# Target density among crystals of space group P4/mmm

This record asks which of 12 crystals of space group P4/mmm has a density of 8.9 g/cm³, to within 0.2 g/cm³. The density is calculated for one candidate at a time with SevenNet-0+D3(BJ) in SevenNet 0.13.0. Known values of mean atomic mass for all candidates:

| candidate | mean atomic mass (u) |
|---|---|
| NaZr2BiO6 | 51.04 |
| CaHf2PbO6 | 70.03 |
| SrHf2PbO6 | 74.78 |
| LiHf2BiO6 | 66.89 |
| K2CaH2Br2 | 40.01 |
| LiTi2BiO6 | 40.76 |
| KLaTi2O6 | 36.97 |
| BaZr2PbO6 | 62.30 |
| NaHf2BiO6 | 68.49 |
| CaSc2ZrO6 | 31.72 |
| Sr2ZrTiO6 | 41.03 |
| Ba2ZrTiO6 | 50.97 |

For crystals of space group P4/mmm, earlier results link a higher mean atomic mass to a higher density in most cases, so candidates were chosen with this in mind.

Starting with LiHf2BiO6, the calculated density is 8.2 g/cm³.

Too low. Moving to a higher mean atomic mass, the search takes CaHf2PbO6, at 70.03 u, which returns 8.4 g/cm³.

As the result falls short of the target, the next candidate has a higher mean atomic mass. SrHf2PbO6 (74.78 u) yields 8.8 g/cm³.

The result lies within the tolerance, which makes this the crystal being looked for.